For PtSeS (P-3m1), which number of layers gives a minimum direct gap of 0.90 eV, to within 0.04 eV? Calculations with rev-vdW-DF2, run in VASP 6.6.1, will tell us. The runs are restricted to 1, 2, 3 and 4 layers, and no other settings can be used.

The first calculation is made at 4 layers and gives 0.74 eV. At the extreme setting the value is too low. With no setting further out to try, the search has to continue on the opposite side, and 3 layers is the next candidate. Its result is 0.89 eV. That is within the tolerance, so the search finishes after two runs.